Searching crystals of four elements for a crystal of given effective electron mass

The task is to find which of 9 crystals of four elements reaches an effective electron mass of 0.38 mₑ ±0.05 mₑ. Candidates are run one by one with PBE in Quantum ESPRESSO.

Earlier calculations give the band gap of each candidate:

```
candidate         band gap (eV)
YGaH2O4 (Pm)                3.2
CdPbSeS (R3m)               0.7
HfMoPbO6 (F-43m)            1.4
YMg2PO6 (Cc)                3.7
VCu3Se3S (R3m)              0.8
ZrCuAgS3 (Cmcm)             0.5
LaZnPO (P4/nmm)             0.6
Y2In3BN6 (Cm)               0.4
Li2MgC2O6 (R-3)             4.6
```

Going by past results for crystals of four elements, those with a larger band gap mostly show a larger effective electron mass, and the candidate is chosen accordingly.

Starting with HfMoPbO6: 0.50 mₑ. Since the value is too high, the next candidate is VCu3Se3S, whose band gap is smaller (0.8 eV). Result: 1.61 mₑ. That went against the rule of thumb: VCu3Se3S is further from the target, so more than the band gap matters. Since the value is too high, the next candidate is Y2In3BN6, whose band gap is smaller (0.4 eV). Result: 0.16 mₑ. A linear estimate from the last two points gives a band gap of about 0.5 eV. ZrCuAgS3 (0.5 eV) is nearest and gives 0.41 mₑ. That is the one, so no further candidates need to be checked.